At what pressure does the electronic permittivity of K2TaNbO6 (Fm-3m) come to 5.870, within 0.004? This is answered by calculations with LDA, carried out in VASP. Calculations exist at 0, 2.5, 5 and 7.5 GPa. Settings in between were not run.

The first setting tried is 0 GPa, and the result is 5.954. The first run used a setting at one end of the available range, and its value came out too high. Only settings on one side of it remain, so the next run uses 5 GPa. It gives 5.895.

From a straight line through the last two points, the target lies at about 7.1 GPa. The run at 7.5 GPa, which is closest to that, gives 5.869. The result is within the tolerance, so the search stops here.